Finding a target Young's modulus among crystals that contain gallium

The target is a Young's modulus of 251.46 GPa, with a tolerance of 9.00 GPa. The candidates are 10 crystals that contain gallium. The Young's modulus comes from PET-OMAD-S calculations in UPET, one crystal at a time.

Earlier calculations provide these values of the volume per atom:

| candidate | structure | volume per atom (Å³) |
|---|---|---|
| Ga4In3Sb7 | R3m | 31.1 |
| AlGa3In2Sb6 | P31m | 30.6 |
| Al3GaO6 | R3 | 8.8 |
| NaGaSnS4 | I-4 | 25.7 |
| Al3GaSb4 | P-4m2 | 29.0 |
| BaGa2 | P4/nmm | 26.8 |
| GaNi | CsCl type | 11.9 |
| GaP | WC type | 17.1 |
| Ga3B2Sb2P3 | R3m | 19.2 |
| GaIn2N3 | P-3m1 | 11.5 |

Within crystals that contain gallium, the Young's modulus is mostly lower where the volume per atom is larger. Earlier results show this trend. It guides which candidate comes next.

1. The first run is for GaP. Its Young's modulus is 59.65 GPa.
2. Too low. Al3GaO6 is chosen next for its smaller volume per atom of 8.8 Å³. The result is 335.47 GPa.
3. The last two points, joined by a straight line, reach the target near a volume per atom of 11.3 Å³. GaIn2N3 is the nearest candidate left (11.5 Å³). It gives 234.18 GPa.

Search closed without a match after three runs. The results so far and the search rule put the wanted volume per atom between 8.8 Å³ and 11.5 Å³. No untried candidate has a volume per atom in that interval. The closest result was that of GaIn2N3, at 234.18 GPa.